At what share of Ge replaced by Si does the density of Ge3N4 (P31c) come to 5.1 g/cm³, within 0.1 g/cm³? Calculations with PET-OMat-S in UPET answer this. The available settings are limited to 0, 66.7, 75 and 100 %.

The first calculation is done at 66.7 %. It comes out at 3.9 g/cm³. Since the value is too low and one run shows no direction, we add a run at 100 %. It comes out at 3.1 g/cm³. The last two runs, joined by a straight line, put the target at roughly 16.8 %. At 0 %, the closest setting to that, the result is 5.1 g/cm³. That is within the tolerance, so the search ends here.